A search over pressure for a chosen minimum direct gap of Ga2TeSe (P-6m2)

To find the pressure at which Ga2TeSe (P-6m2) had a minimum direct gap of 1.37 eV, within 0.01 eV, a series of PBE0@PBE calculations was run in GPAW. The crystal structures had been relaxed with PBE+D3(BJ) before these calculations were made. Runs were possible at 0, 1, 2 and 3 GPa and at no intermediate or further settings.

The first run, at 0 GPa, gave 1.35 eV.

At the outermost setting the value was too low. This left the settings on one side only, and of these 2 GPa was taken next. It gave 1.41 eV.

Drawing a straight line through the last two results placed the target near 0.7 GPa. The closest setting available was 1 GPa, and it gave 1.37 eV.

That value was close enough to 1.37 eV, and no further runs were made. In total the search took three runs.